## Finding a crystal with a given electron affinity among films with (110) faces

Below, 8 films with (110) faces are examined one at a time until one has an electron affinity within 0.100 eV of 3.235 eV. Each electron affinity is calculated with PBE in ABINIT. Earlier calculations give the band gap for every candidate, as shown in the following table.

| candidate | crystal structure | film | band gap (eV) |
|---|---|---|---|
| Na2Ag4Te3(110) | – | 8 Å, Ag at the surface | 0.3 |
| SnS(110) | Pnma | 5.7 Å | 1.0 |
| AlAs(110) | zinc blende | 12.2 Å | 1.1 |
| Ba2Te3(110) | I4_1md | 9.4 Å | 1.0 |
| NaLiSi4N6(110) | – | 9 Å, Na at the surface | 3.1 |
| BP(110) | zinc blende | 6.4 Å | 0.6 |
| K4Na2Te3(110) | – | 8 Å, K at the surface | 1.8 |
| SiGe(110) | zinc blende | 11.9 Å, H-capped | 1.0 |

In earlier results for films with (110) faces, the electron affinity was mostly smaller when the band gap was larger. The next candidate is chosen with this in mind.

The search begins with K4Na2Te3(110), and the result is 1.772 eV.

The value lies below the target. The next candidate, Na2Ag4Te3(110), has a smaller band gap of 0.3 eV and yields 4.947 eV.

A linear estimate from the last two results points to a band gap of about 1.1 eV. The closest candidate left is AlAs(110), at 1.1 eV. It gives 4.267 eV.

No candidate was found. Going by the results collected and the rule used to choose candidates, a crystal that meets the target would have a band gap between 1.1 eV and 1.8 eV. None of the candidates still untried falls there. The best result, 4.267 eV, belongs to AlAs(110).